The following question is considered: at which biaxial strain in the (100) plane is a density of 5.214 g/cm³ obtained for HfTi3Si8 (Amm2), within 0.010 g/cm³? It is answered by calculations with PBEsol in GPAW. The settings open to calculation are restricted to -3, -2, -1 and 0 %.

A value of 5.368 g/cm³ results from the first run, at -2 %. Because the current result is too high and stretching a crystal usually lowers its density, the search proceeds to -1 %. The value found there is 5.292 g/cm³. A straight line through the last two runs reaches the target at about 0.0 %. The nearest available setting is 0 %, which gives 5.217 g/cm³. With this result the target of 5.214 g/cm³ is reached within the tolerance, and the search is ended.